This section searches 10 crystals of space group R3 for a volume per atom of 23.98 Å³ within 0.50 Å³, calculating one candidate after another with PBE in VASP 6.6.1.

The mean atomic mass of each candidate, known beforehand, is given in the table.

| candidate | mean atomic mass (u) |
|---|---|
| AlGa2As3 | 65.20 |
| MgTi2CoO6 | 27.50 |
| NaLiNb2Se6 | 68.96 |
| ZrSi5C6 | 25.31 |
| Sc2AlInO6 | 32.77 |
| Y2ScInO6 | 43.36 |
| Ni4Si3Ge | 48.96 |
| GaIn2BiO6 | 60.43 |
| CaSc2HfO6 | 40.45 |
| Li2TiWO6 | 34.16 |

Among crystals of space group R3, a higher mean atomic mass has in earlier results mostly gone with a larger volume per atom. The choice of candidates follows this rule. The first run, on Li2TiWO6, yields 10.34 Å³. The result falls short of the target. The next candidate has a higher mean atomic mass: NaLiNb2Se6 (68.96 u), giving 24.07 Å³. This crystal is the one sought, and the search ends after two runs.